Finding the biaxial strain in the (10-10) plane that gives ZnCO3 (R-3c) a chosen minimum direct gap

The question is at which biaxial strain in the (10-10) plane the minimum direct gap of ZnCO3 (R-3c) reaches 4.47 eV, within 0.01 eV. Calculations with PBEsol in VASP are used to answer it. The accessible settings are limited to -3, -1.5, 0, +1.5 and +3 %.

A first run at 0 % gives 4.56 eV. The result lies above the target. A single run gives no direction, so the next run is at -1.5 %. This yields 4.57 eV. The value moved away from the target. A run on the opposite side, at +1.5 %, gives 4.47 eV. This meets the target of 4.47 eV within the tolerance. Three runs were needed in total.

The complete sequence of runs is given in the table that follows.

| strain (%) | minimum direct gap (eV) |
|---|---|
| 0 | 4.56 |
| -1.5 | 4.57 |
| 1.5 | 4.47 |